Using the unnamed code with PBE, the volume per atom is calculated for candidates from 9 crystals of space group P-6m2 that contain chlorine, one at a time, until one reaches 19.4 Å³ within 0.3 Å³.

The search is guided by the mean atomic mass, which is already known for all candidates:

```
candidate    mean atomic mass (u)
Sc2Co2N3Cl3                 35.61
Mn2PCl                      44.08
Sc2Mn2N3Cl3                 34.82
Hf2Pb2P3Cl3                 97.07
Mn2AsCl                     55.06
Mn2BiCl                     88.58
Sc2Fe2N3Cl3                 35.00
Y2Mn2N3Cl3                  43.61
Mn2SbCl                     66.77
```

Among crystals of space group P-6m2 that contain chlorine, a higher mean atomic mass has mostly gone with a larger volume per atom in earlier results. This trend is used to choose which candidate to try.

First to be calculated is Sc2Fe2N3Cl3, with a volume per atom of 15.9 Å³.

The result lies below the target. The next choice, Mn2AsCl, has a higher mean atomic mass of 55.06 u and gives 19.3 Å³.

With this the search is complete after two runs: this is the crystal required.